Among 8 crystals of space group Cmc2_1, we search for one with a minimum optical phonon frequency of 60.0 cm⁻¹ within 4.0 cm⁻¹, calculating each candidate separately with PBEsol in the unnamed code. Earlier calculations give the following values of bulk modulus for the candidates.

```
candidate,bulk modulus (GPa)
Al3P2N,114.22
Ag2SnTe3,44.44
Ag2SiTe3,49.45
Zn2GaNO2,154.33
CdHg2SeS2,56.93
Mg2CdSeS2,55.20
Mg2AsN3,135.09
Ag2GeTe3,47.55
```

Among crystals of space group Cmc2_1, a higher bulk modulus has mostly come with a higher minimum optical phonon frequency in earlier results. The search used this to decide which candidate to try.

The first candidate is Ag2SiTe3, and its minimum optical phonon frequency comes out as 23.4 cm⁻¹. This is too low, so a crystal with a higher bulk modulus is next: CdHg2SeS2, whose bulk modulus is 56.93 GPa. It gives 25.2 cm⁻¹. Too low, so a crystal with a higher bulk modulus is tried: Al3P2N, at 114.22 GPa, which gives 117.0 cm⁻¹. The target was 60.0 cm⁻¹. Judging by the results and the guiding rule, this requires a bulk modulus from 56.93 GPa to 114.22 GPa. No candidate left to try has a value in this window, so the search stops. The nearest value found was 25.2 cm⁻¹, for CdHg2SeS2.